Sought: the strain along [001] under uniaxial stress at which the band gap of ScTaSi2O8 (I-4m2) reaches 5.212 eV, within 0.006 eV. This is answered by calculations with HSE06 in VASP 6.6.1. A separate PBE relaxation preceded these calculations. Only the settings -2, -1, 0, +1 and +2 % can be used for runs.

The first run is made at 0 %. Result: 5.198 eV.

This lies below the target. For a second point, the run at +2 % gives 5.112 eV.

Since the last step led away from the target, the search turns back. At -1 %, the result is 5.227 eV.

A target of 5.212 eV falls between the results of the adjacent settings -1 % and 0 %. Both miss the tolerance. The best available is 0 %, at 5.198 eV. The target is reached at about -0.5 % on a straight line between the two results.